Search for a target volume per atom among crystals that contain lutetium

The question is which of 9 crystals that contain lutetium has a volume per atom of 13.823 Å³, within 0.500 Å³. The volume per atom is calculated with MACE-MPA-0 in MACE 0.3.16, one candidate at a time.

Each candidate's mean atomic mass, which is known in advance, appears in the following table.

| candidate | structure | mean atomic mass (u) |
|---|---|---|
| LaLu3Y2O9 | Cm | 66 |
| Lu2MgTiO6 | P4/mmm | 52 |
| K2LaLuS4 | C2/m | 65 |
| Lu2MgGa | Heusler | 111 |
| LaLuCO | R3m | 85 |
| LuYGa2O6 | Imm2 | 50 |
| Lu2AlGa2N5 | I4mm | 59 |
| LuGaO3 | R32 | 59 |
| LuH3O3 | P6_3 | 32 |

The choice was guided by earlier results for crystals that contain lutetium, in which a higher mean atomic mass usually accompanied a larger volume per atom.

The first candidate is Lu2MgGa, whose volume per atom comes out as 23.165 Å³.

Too high a value calls for a lower mean atomic mass, so LaLuCO, with 85 u, follows and gives 16.418 Å³.

A straight line through the last two results puts the target at a mean atomic mass of about 75 u. Of the remaining candidates, LaLu3Y2O9 comes closest with 66 u, and it gives 13.932 Å³.

This crystal is therefore the one that was sought, and the search ended there.